### Screening crystals of space group P6_3/mmc for a target density

This search looks for a crystal with a density of 6.93 g/cm³, within 0.50 g/cm³, among 13 crystals of space group P6_3/mmc. The density is calculated with MACE-MPA-0 in MACE 0.3.16, one candidate at a time.

The mean atomic mass of every candidate is already known and is listed below.

```json
[
  {"candidate": "Hf2InC", "mean atomic mass (u)": 120.95},
  {"candidate": "Ti2Al", "mean atomic mass (u)": 40.91},
  {"candidate": "Ir", "mean atomic mass (u)": 192.22},
  {"candidate": "Pt2B", "mean atomic mass (u)": 133.66},
  {"candidate": "NbCo3", "mean atomic mass (u)": 67.43},
  {"candidate": "Al", "mean atomic mass (u)": 26.98},
  {"candidate": "AuSn", "mean atomic mass (u)": 157.84},
  {"candidate": "BaAgBi", "mean atomic mass (u)": 151.39},
  {"candidate": "Hf2SnC", "mean atomic mass (u)": 121.93},
  {"candidate": "MnInO3", "mean atomic mass (u)": 43.55},
  {"candidate": "AlN", "mean atomic mass (u)": 20.49},
  {"candidate": "Fe2Si", "mean atomic mass (u)": 46.59},
  {"candidate": "DyMg2", "mean atomic mass (u)": 70.37}
]
```

In earlier results for crystals of space group P6_3/mmc, the mean atomic mass and the density mostly rise together. Candidates with a higher mean atomic mass are therefore expected to have a higher density. This guides the choice.

The first candidate is AlN. Its density comes out as 3.44 g/cm³.

Since the value is too low, the next crystal needs a higher mean atomic mass. Fe2Si has a mean atomic mass of 46.59 u. Its calculated value is 6.94 g/cm³.

This is the crystal the search was looking for. It was found after two runs.